Selecting among crystals of four elements by formation energy

Target: a formation energy of -2.116 eV/atom, within 0.080 eV/atom. Candidates: 12 crystals of four elements. Method: PBEsol in VASP, one crystal per run. The table below gives the known mean atomic mass of each candidate.

| candidate | structure | mean atomic mass (u) |
|---|---|---|
| Ti2GeSnS6 | P4/mmm | 47.9 |
| SmIn2FeNi | I-4m2 | 98.9 |
| LaTaGe2O6 | P4/mmm | 56.1 |
| Ta4NbCr3C4 | Pm | 85.1 |
| MnFeBi2O6 | R3 | 62.5 |
| YSc2AlN4 | P2/m | 32.7 |
| PdPt2RuSi4 | Pm | 88.7 |
| Li6PIO5 | F-43m | 21.5 |
| SrZrFe2O6 | P4/mmm | 38.7 |
| LaYSi2O7 | C2/m | 36.0 |
| Zn2Hg2Te3S | Pmm2 | 118.3 |
| Al2Ga2SbAs3 | Pmm2 | 67.5 |

We rely on a trend seen earlier for crystals of four elements: where the mean atomic mass is higher, the formation energy is mostly higher as well. This helps decide which candidate comes next.

1. Starting with LaTaGe2O6, we obtain -1.581 eV/atom.
2. To bring the value down toward the target, we try a lower mean atomic mass. SrZrFe2O6, at 38.7 u, gives -2.100 eV/atom.

This is close enough to the target, and the search among the candidates ends here after two runs.